The task: find, among 10 films with (11-20) faces, a crystal whose ionisation energy comes within 0.060 eV of 6.053 eV. GPAW 26.7.0 computes one candidate after the other with PBE. The atomic positions and cell shapes are relaxed beforehand with PBEsol.

The following table collects the band gap of each candidate, as known from earlier calculations.

```
candidate       crystal structure             film  band gap (eV)
In3Sb2P(11-20)               P3m1            8.9 Å           0.96
CdZnS2(11-20)                 R3m            3.9 Å           2.61
Ge2Sn(11-20)                 P3m1  4.2 Å, H-capped           1.72
In2BAs3(11-20)               P3m1            8.0 Å           0.67
GaAlN2(11-20)                P3m1            7.9 Å           2.20
NaBiSe2(11-20)                R3m            7.4 Å           1.51
SnPbSe2(11-20)               R-3m            8.5 Å           0.81
MgZnS2(11-20)                 R3m            5.8 Å           2.84
AlGaSbP(11-20)               P3m1            4.1 Å           1.61
HgCdTe2(11-20)               P3m1            9.2 Å           1.27
```

Earlier data on films with (11-20) faces suggest that the band gap and the ionisation energy rise together: a larger band gap mostly comes with a higher ionisation energy. The choice of candidates follows this. The search starts with Ge2Sn(11-20). Its ionisation energy is 4.786 eV. To raise the value, we try MgZnS2(11-20), with a band gap of 2.84 eV, which is larger. It returns 6.059 eV. This crystal fits the target, and the search finishes after two runs.